Using VASP with PBE+D3(BJ), we searched for the biaxial strain in the (0001) plane that brought the maximum atomic spin moment of VWMo2S8 (P3m1) to 0.717 μB, within a tolerance of 0.006 μB. Only the settings -1.5, 0, +1.5 and +3 % were available for the calculations.

A first calculation was performed at 0 % and yielded 0.698 μB.

The value so far was too low, so a second calculation was performed at -1.5 % to determine the direction. This gave 0.627 μB.

The result moved further from the target, and the search turned to the other side, at +1.5 %, which gave 0.728 μB.

Although the target of 0.717 μB lay between the results for the neighbouring settings 0 % and +1.5 %, neither was within the tolerance, and the search therefore found no suitable setting. The best result was 0.728 μB, for +1.5 %. Interpolating linearly between the two gave an estimate of about +0.9 %.

For reference, the complete set of runs is tabulated below in the order of execution.

| strain (%) | max. spin moment of an atom (μB) |
|---|---|
| 0 | 0.698 |
| -1.5 | 0.627 |
| 1.5 | 0.728 |